Calculations with PET-MAD-S 1.6 in UPET 0.3.1 determine the biaxial strain in the (100) plane that brings the volume per atom of ScNbH2 (Pmmm) to 11.8 Å³ within 0.1 Å³. Of all settings, only 0, +1.2, +2.4 and +3.6 % can be used for runs.

The first run, at 0 %, gives 11.6 Å³. As stretching a crystal usually gives it more volume, a value that is too low points to +2.4 %. That run gives 12.1 Å³. By a straight line through the last two runs, the target lies at about +1.0 %. Run at +1.2 %, the nearest available: 11.8 Å³. That matches 11.8 Å³ within tolerance, and the search stops here, after three runs.